Selecting a crystal by its formation energy from among crystals that contain magnesium

Which of the 11 crystals that contain magnesium reaches a formation energy of -0.85 eV/atom, within 0.10 eV/atom? The candidates are calculated in turn with LDA, using SIESTA. The table below lists the candidates together with their mean atomic mass, which is already known.

| candidate | mean atomic mass (u) |
|---|---|
| MgZnSn4O10 (Amm2) | 45.28 |
| Mg7HgTe2Se6 (Amm2) | 68.73 |
| MgZn2CdO4 (Amm2) | 41.43 |
| MgTiO3 (I4/mcm) | 24.03 |
| Mg2CdC3N6 (C2/m) | 23.42 |
| MgZnAu6 (P4/mmm) | 158.94 |
| Mg2SnSe2O2 (Cm) | 51.04 |
| MgSiO3 (C2/m) | 20.08 |
| Mg8SiGe3 (Pm-3m) | 36.70 |
| MgSnO2 (P2_1/m) | 43.75 |
| Mg2Bi (P6/mmm) | 85.86 |

Among crystals that contain magnesium, a higher mean atomic mass has mostly been found together with a higher formation energy in earlier results. The search makes use of this. For MgSiO3, taken first, the result is -3.16 eV/atom. The result falls short of the target. The next candidate therefore has a higher mean atomic mass: Mg2Bi (85.86 u), which gives 0.02 eV/atom. According to a straight line through the last two points, the target lies at a mean atomic mass of about 67.86 u. The remaining candidate closest to this is Mg7HgTe2Se6 (68.73 u), giving -1.01 eV/atom. The rule guiding the search and the values computed so far both point to a mean atomic mass from 68.73 u to 85.86 u. Every candidate not yet tried lies outside this interval. The search therefore ends after three runs, with Mg7HgTe2Se6 closest at -1.01 eV/atom.